Here we search for the strain along [0001] under uniaxial stress that gives SiC (P3m1) a band gap of 2.659 eV, within 0.006 eV. Each run is a calculation with HSE06@PBE in GPAW 26.7.0. The crystal structures themselves come from an earlier relaxation with PBEsol, a separate method. For this question, the runs are limited to 0, +1, +2 and +3 %. Other settings cannot be computed here.

At 0 %, the first calculation gives 2.688 eV.

Here is what we know so far: the first run used the end of the range, and its value is too high. The remaining settings all lie on one side of it. Trying +1 % next, we get 2.656 eV.

This falls within the tolerance, so the search is finished.

Interpolating between the runs, the value would be exactly 2.659 eV at about +0.91 %.